Our aim is an ionisation energy of 4.150 eV for Si (R-3), within 0.030 eV. The setting to vary is the thickness of a hydrogen-capped film with (10-11) faces, and each run is a PBE calculation in VASP. Runs can be done at 5.8, 10.5, 15.1 and 19.8 Å, but not at any setting in between or beyond.

The first run, at 10.5 Å, gives 4.386 eV. We are above the target, and with only one run we cannot say which way to go. Trying 19.8 Å gives 4.134 eV. This lies within the tolerance, and we stop here after two runs.